Which of 9 crystals that contain chlorine has a density of 6.7 g/cm³, within 0.2 g/cm³? Runs with PBEsol in VASP 6.6.1 test one candidate at a time. For every candidate, the mean atomic mass is known in advance. It is listed below.

| candidate | structure | mean atomic mass (u) |
|---|---|---|
| Cs2SiCl2F4 | I4/mmm | 49 |
| K2WCl6 | Fm-3m | 53 |
| Cu2BrCl | P3m1 | 61 |
| K2H4BrCl5O2 | P1 | 27 |
| La3In4Cl | I4/mcm | 114 |
| TiNbCl6 | Fm-3m | 44 |
| Cs2SnPbCl6 | P4/mmm | 80 |
| NdClO | Cmme | 65 |
| K4PCl | R-3m | 37 |

For crystals that contain chlorine, earlier results link mean atomic mass and density. A higher mean atomic mass mostly comes with a higher density. The choice below follows this. K4PCl is calculated first. The density is 1.7 g/cm³. The result is too low. Next is a crystal with a higher mean atomic mass: La3In4Cl, with 114 u. It gives 7.0 g/cm³. Too high. So the next candidate has a lower mean atomic mass. This is Cs2SnPbCl6, at 80 u. Result: 3.9 g/cm³. Status after three runs: no crystal found. The wanted mean atomic mass lies between 80 u and 114 u, according to the data and the search rule. No candidate left to try has a mean atomic mass in this window. The closest result came from La3In4Cl (7.0 g/cm³).